This entry tracks the search for the biaxial strain in the (001) plane that brings the mean nearest-neighbour distance of Na2La2Ti3O10 (I4/mmm) to 2.0105 Å, within 0.0008 Å, using PBEsol calculations in VASP 6.6.1. We only have calculations at 0, +1.5, +3 and +4.5 %, so those are the settings to choose from.

Starting at 0 %, we get 2.0003 Å. So far the result is too low. We know that stretching a crystal usually moves its atoms apart, so the search moves to +1.5 %. That run gives 2.0052 Å. The last two points, joined by a straight line, hit the target at about +3.1 %. At +3 %, the nearest setting on offer, the result is 2.0106 Å. That result is within the tolerance, which ends the search.